**Screening crystals that contain sulfur for a wanted Debye temperature**

The task is to pick, from 9 crystals that contain sulfur, a crystal whose Debye temperature is 165.9 K, within 5.0 K. The Debye temperature is computed with PET-OMat-S in UPET, one candidate after another.

For each candidate we already have the volume per atom from earlier calculations:

```
candidate            volume per atom (Å³)
Zn2Hg3Se2S3 (Cm)                     25.4
MgMnCu4Si2S8 (Pm)                    18.8
Zn5Hg2Te6S (R3m)                     30.2
Zn4SnS5 (R3m)                        21.5
CdS (P6_3mc)                         26.2
Hg7SeS6 (Imm2)                       27.5
Mg2Cd2TeSeS2 (Amm2)                  28.0
Zn6Se5S (P31m)                       23.0
CdCuS2 (P-4m2)                       21.6
```

Among crystals that contain sulfur, the earlier results show a trend: a larger volume per atom mostly comes with a lower Debye temperature. This tells us where to look.

1. The first candidate, Zn2Hg3Se2S3, gives 200.7 K.
2. That is too high, so the next candidate should have a larger volume per atom: Hg7SeS6, with 27.5 Å³. It gives 168.3 K.

This crystal matches the target within tolerance, which ends the search.